## Dependence of the volume per atom of Ba3Ta2CdO9 (P-3m1) on biaxial strain in the (0001) plane

This section determines, by PBE calculations in VASP, the biaxial strain in the (0001) plane that brings the volume per atom of Ba3Ta2CdO9 (P-3m1) to 14.91 Å³ within 0.02 Å³. Only the settings -0.75, 0, +0.75 and +1.5 % can be computed.

The search begins at 0 %, where the value obtained is 15.04 Å³. The setting -0.75 % is chosen next, since the value so far is too high and stretching a crystal usually gives it more volume. The calculation at -0.75 % gives 14.91 Å³. The result lies within the tolerance, so the search ends here.